Calculations with CAM-B3LYP in VASP are used, one candidate at a time, to find which of 11 crystals of three elements has a band gap of 7.2 eV to within 0.1 eV. Listed below is the mean atomic mass of each candidate, which is already known.

| candidate | structure | mean atomic mass (u) |
|---|---|---|
| In4BiSb3 | P-43m | 129.2 |
| HgPbS2 | P-4m2 | 118.0 |
| KLuTe2 | R-3m | 117.3 |
| LiInSe2 | R-3m | 69.9 |
| AlCuSe2 | I-42d | 62.1 |
| AlAuSe2 | I-42d | 95.5 |
| KGdTe2 | R-3m | 112.9 |
| LiInS2 | R-3m | 46.5 |
| Hg3PbS4 | P-43m | 117.2 |
| LiInO2 | R-3m | 38.4 |
| AlAgS2 | P3m1 | 49.7 |

The choice of the next candidate draws on earlier results for crystals of three elements: there, a higher mean atomic mass mostly accompanies a smaller band gap. A first calculation for HgPbS2 yields 3.7 eV. Next comes LiInS2, chosen for its lower mean atomic mass of 46.5 u because the last result was too low, and it yields 5.5 eV. To bring the value up, the next candidate is LiInO2, whose mean atomic mass is lower at 38.4 u. The result is 7.2 eV. With this result inside the tolerance, the search among crystals ends after three runs.